The question is at which biaxial strain in the (0001) plane the mean nearest-neighbour distance of Bi2Te3 (R-3m) reaches 3.081 Å, within 0.001 Å. We answer it with LDA calculations in CP2K 2026.2. The runs can only be carried out at the following settings: -1.5, -0.75, 0, +0.75 and +1.5 %.

The first run, at 0 %, gives 3.087 Å. Known from physics: stretching a crystal usually moves its atoms apart. With the current value too high, the search moves to -1.5 % and obtains 3.074 Å. A straight line through the two latest points gives about -0.69 %. We run the nearest available setting, -0.75 %, and get 3.080 Å. This lies within the tolerance around the target of 3.081 Å, so the search ends after three runs.